Using r2SCAN in VASP, we searched for the pressure giving a volume per atom of 10.31 Å³ for NbMoN2 (P-3m1), to within 0.03 Å³. The available runs covered 0, 5, 10 and 15 GPa and no other settings.

We started at 0 GPa, which gave 10.52 Å³. The value was too high. Since pressure lowers the volume per atom, the next run used 5 GPa, which gave 10.37 Å³. The direction was right but the step too small, so we tried 10 GPa. This gave 10.23 Å³. The search ended without a match. 5 GPa and 10 GPa were adjacent settings whose results bracketed 10.31 Å³, yet both fell outside the tolerance. 5 GPa came closest with 10.37 Å³. Linear interpolation put the target at roughly 7.1 GPa.